Calculations with PBEsol in CP2K are used to find the pressure at which the lattice parameter a of HfVSiC (R3m) equals 3.0290 Å to within 0.0050 Å. Only the settings 0, 5, 10 and 20 GPa were available for the runs.

A first run is made at 0 GPa and gives 3.0890 Å. It is known that pressure usually shortens the lattice parameters. With the present value too high, the next run therefore uses 5 GPa, which yields 3.0588 Å.

Linear estimation from the last two runs gives about 9.9 GPa. Of the available settings, 10 GPa lies nearest, and it yields 3.0316 Å. The tolerance is satisfied at this point, which concludes the search.